### Crystals that contain zinc: search for a set effective hole mass

This search looked for a crystal among 8 crystals that contain zinc whose effective hole mass came to 0.843 mₑ within 0.020 mₑ, calculating each candidate in turn with r2SCAN in VASP 6.6.1. The band gap of each candidate was known from earlier calculations and is listed in the table below.

| candidate | structure | band gap (eV) |
|---|---|---|
| ZnGeAsP | P-4 | 1.21 |
| Mg3Zn4HgS8 | R3m | 2.30 |
| MgZnHgTe3 | Cm | 1.25 |
| MgZn3O4 | I-42m | 1.84 |
| Zn3Si2GeP6 | C2 | 0.89 |
| ZnGeO3 | R3c | 2.38 |
| ZnCd3Te2Se2 | Cm | 0.95 |
| Zn3Te2Se | Imm2 | 1.59 |

For crystals that contain zinc, earlier results showed that the effective hole mass was mostly larger where the band gap was larger. The search made use of this.

The first candidate was ZnCd3Te2Se2, with an effective hole mass of 0.223 mₑ.

The result fell short of the target, and Zn3Te2Se, whose band gap was 1.59 eV, was chosen for its larger band gap. It gave 0.250 mₑ.

The value lay below the target. Mg3Zn4HgS8, with a larger band gap of 2.30 eV, was calculated next and gave 0.469 mₑ.

A result that low called for a larger band gap. The next candidate, ZnGeO3, with a band gap of 2.38 eV, gave 2.459 mₑ.

The search ended without a match. From the results so far and the rule that guided the search, the wanted crystal was expected to have a band gap between 2.30 eV and 2.38 eV, but none of the untried candidates fell in that range. The closest result was that of Mg3Zn4HgS8, at 0.469 mₑ.